## Determination of the biaxial strain in the (0001) plane at which YScGaN3 (P3m1) attains a prescribed density

The following question is considered: at which biaxial strain in the (0001) plane is a density of 5.914 g/cm³ obtained for YScGaN3 (P3m1), within 0.020 g/cm³? It is answered by calculations with PBEsol in Quantum ESPRESSO. The settings open to calculation are restricted to -3.6, -2.4, -1.2 and 0 %.

A first calculation is made at 0 %, giving 5.869 g/cm³. The value obtained so far is too low. Since stretching a crystal usually lowers its density, the next run is made at −1.2 %, which gives 5.974 g/cm³. The search ends without a setting that satisfies the tolerance. The target of 5.914 g/cm³ is enclosed by the results for −1.2 % and 0 %, two neighbouring settings, and the smaller deviation is found at 0 %, where the value is 5.869 g/cm³. Linear interpolation places the target at about −0.5 %.